## Screening of crystals that contain gallium for a target maximum atomic spin moment

A maximum atomic spin moment of 2.0 μB, within 0.2 μB, is the target for a search among 11 crystals that contain gallium. Each candidate is calculated in turn with PBE+U in VASP.

For each candidate, the volume per atom has been obtained in earlier calculations. The values are as follows.

| candidate | volume per atom (Å³) |
|---|---|
| Gd2Ga2Ge5 (C2/m) | 21.0 |
| SrCr2Ga2O7 (C2/c) | 14.7 |
| Mn4GaFeO7 (P6_3/mmc) | 12.8 |
| Sr2VGaO5 (Ima2) | 14.0 |
| Gd6GaRu2 (Immm) | 26.2 |
| LiGaNiF6 (P-31c) | 10.8 |
| Gd2MnGa8 (P4/mmm) | 19.1 |
| GdCr4Ga2 (P4_2/mnm) | 16.1 |
| RbGaCoF6 (Imma) | 15.7 |
| GaInFe2O5 (C2/c) | 12.7 |
| Sr2GaFeO5 (Fmmm) | 14.1 |

Earlier results for crystals that contain gallium show that those with a larger volume per atom mostly have a larger maximum atomic spin moment. For crystals that contain gallium, this is used to guide the choice.

1. The search starts with Mn4GaFeO7, which gives 4.6 μB.
2. A smaller volume per atom is sought because the last value is too high. The candidate LiGaNiF6 (10.8 Å³) is taken and gives 1.9 μB.

This crystal is therefore the one sought, and the search ends after two runs.